The aim is to find, among 15 crystals of space group Fm-3m, a crystal whose minimum direct gap is 1.332 eV within 0.200 eV. We calculate one candidate after another, using HSE06@PBE in GPAW. The geometries were not relaxed in this step, but earlier with r2SCAN.

For every candidate we already know the mean atomic mass, given in the following table.

```
candidate  mean atomic mass (u)
YAg3Br6                      89
Sr2ZrHfO6                    54
Rb2PdBr6                     84
Na3YBr6                      64
Sr2AlBiO6                    51
Cs2TeBr6                     97
Rb2PtI6                     125
Tl2SeBr6                    107
K2TeI6                      107
Sr2CaMoO6                    41
CsTlF3                       79
KLaHf2O6                     63
Cs2TeI6                     128
Cs2TeCl6                     67
Cs2RbBiF6                    67
```

Among crystals of space group Fm-3m, a higher mean atomic mass has mostly gone together with a smaller minimum direct gap in earlier results. This helps us decide which candidate to try.

Sr2CaMoO6 goes first, with a minimum direct gap of 3.973 eV. To bring the result down, we choose Rb2PdBr6, whose mean atomic mass is higher at 84 u. The calculation gives 1.459 eV. Its value matches the target of 1.332 eV within the tolerance, so this is the crystal the search was meant to find.